The band gap of crystals of space group F-43m: finding a match to a target

Among 10 crystals of space group F-43m, one with a band gap of 4.701 eV, within 0.200 eV, is sought. Candidates are calculated one at a time with r2SCAN in VASP. Relaxation of the structures was done separately, with PBEsol.

The mean atomic mass of each candidate is already known:

| candidate | mean atomic mass (u) |
|---|---|
| Lu4CdNi | 145.16 |
| NaInGeF6 | 36.05 |
| YNbFe4 | 67.53 |
| Li2InNi | 46.85 |
| Cd4SiSnO8 | 51.74 |
| ZrHfW4 | 167.51 |
| CuAgPdSn | 99.14 |
| SnSiO4 | 35.13 |
| KLaZrHfO6 | 54.37 |
| TiGeO4 | 30.75 |

Earlier results for crystals of space group F-43m show that those with a higher mean atomic mass mostly have lower values of band gap. This guides the choice.

1. Calculated first, Cd4SiSnO8 gives 1.159 eV.
2. That is too low, so a crystal with a lower mean atomic mass comes next: SnSiO4, with 35.13 u. It gives 3.703 eV.
3. Too low. Moving to a lower mean atomic mass, the next candidate is TiGeO4 (30.75 u), which yields 4.815 eV.

This crystal is the one looked for, found after three runs.